Here the goal is an ionisation energy of 4.919 eV, to within 0.100 eV, among 13 films that contain oxygen. I did the calculations one by one with rVV10 in VASP. I took the crystal structures from an earlier relaxation with PBEsol and did not relax them again. Earlier calculations give the band gap of each candidate, listed in the table below.

```
candidate	crystal structure	film	band gap (eV)
In2Si2O7(110)	C2/m	15.6 Å	2.251
Li2O(311)	–	14 Å, Li at the surface	2.522
SiO2(110)	rutile	5.9 Å	4.057
Al2O3(11-20)	R3m	9.1 Å	3.219
Ba2HfO4(001)	I4/mmm	20.0 Å	2.561
Ga2O3(0001)	R-3c	9.0 Å	2.813
YNbO4(001)	P2/c	10.5 Å	3.602
Ta3P3Se2O13(100)	–	10 Å, Se at the surface	0.743
Mg2CdO3(010)	Immm	8.9 Å	1.785
Ti2SiO3(11-20)	–	8 Å, Si at the surface	0.386
TaPO5(100)	–	10 Å, O at the surface	2.485
HfO2(100)	Pca2_1	10.4 Å	4.020
Li9AgO5(311)	–	14 Å, Ag at the surface	1.014
```

In earlier results for films that contain oxygen, the ones with a larger band gap mostly had a higher ionisation energy, which is what I used here.

1. First I calculated SiO2(110) and got 8.232 eV.
2. Since the value is too high, the next choice is Li9AgO5(311), whose band gap is smaller at 1.014 eV. The result is 4.969 eV.

This crystal is the one I was searching for.